### Screening crystals of four elements by mean nearest-neighbour distance

The target is a mean nearest-neighbour distance of 2.31 Å, within 0.03 Å, among 13 crystals of four elements. Each candidate's mean nearest-neighbour distance is calculated in turn with PBEsol in VASP.

The candidates and their known mean atomic masses are as follows.

```
candidate   structure  mean atomic mass (u)
LuAlNiRe        F-43m                111.71
ScRh6Se2C2         Pm                 76.76
HfTiCN           R-3m                 63.09
Li2TaNbO6       Fm-3m                 38.37
GaIn3Cu4O8       C2/m                 49.77
V2AgHO6            R3                 30.68
CdAu2GeTe4      I-42m                136.17
Al2Ga3SbN6       P3m1                 39.08
Sr3ZrHf2O9       Cmmm                 57.00
Ta5AlSiC3         R3m                 99.59
LaNdCrO4         I4mm                 57.02
TaNbRu9W         P3m1                113.94
KGdSn2O6       P4/mmm                 52.98
```

For crystals of four elements, earlier results show a larger mean nearest-neighbour distance mostly in those with a higher mean atomic mass. The search follows this. For TaNbRu9W, the first candidate, the result is 2.70 Å. Since the value is too high, the next choice is ScRh6Se2C2, whose mean atomic mass is lower at 76.76 u. The result is 2.12 Å. The last two results give a linear estimate of about 88.94 u for the mean atomic mass. Among the remaining candidates, Ta5AlSiC3 is nearest at 99.59 u. It gives 2.29 Å. This is the crystal in question. The search is finished after three runs.